Selecting from crystals that contain palladium by their mean nearest-neighbour distance

The aim is to find, among 15 crystals that contain palladium, a crystal whose mean nearest-neighbour distance is 2.63 Å within 0.01 Å. We calculate one candidate after another, using HSE06 in the unnamed code. The mean atomic mass needs no new calculation. The values for all candidates are these:

| candidate | mean atomic mass (u) |
|---|---|
| TiPd7 (I4/mmm) | 99 |
| AuPdSn4 (P4/mmm) | 130 |
| Pd3PtSi8 (Pm-3m) | 62 |
| Ni5Cu4Pd3Sn4 (Pmmm) | 84 |
| PdPt3Si4 (P-1) | 100 |
| PdPtSiGe (Pmn2_1) | 101 |
| AgAuPdSn2 (P3m1) | 130 |
| Pd3Pt (I4/mmm) | 129 |
| Pd3Rh5Mo (Imm2) | 103 |
| InPd7 (Fm-3m) | 107 |
| Zr4PdPt3Ge4 (P-43m) | 112 |
| LiPd (CsCl type) | 57 |
| AlCuPd2 (P4/mmm) | 76 |
| GaPd5P (P4/mmm) | 90 |
| Fe2PdPt5 (I4/mmm) | 149 |

Among crystals that contain palladium, a higher mean atomic mass has mostly gone together with a larger mean nearest-neighbour distance in earlier results. This helps us decide which candidate to try.

We start with Fe2PdPt5, which gives 2.74 Å. That is too high, so next comes a crystal with a lower mean atomic mass: Pd3Pt, whose mean atomic mass is 129 u. It gives 2.74 Å. The result is above the target, so we pick a crystal with a lower mean atomic mass. InPd7, at 107 u, gives 2.79 Å. The result for InPd7 moved away from the target, against the rule of thumb, so the mean atomic mass is not all that counts. We carry on with the search. To bring the result down, we choose AlCuPd2, whose mean atomic mass is lower at 76 u. The calculation gives 2.63 Å. With this result inside the tolerance, the search has found its crystal after four runs.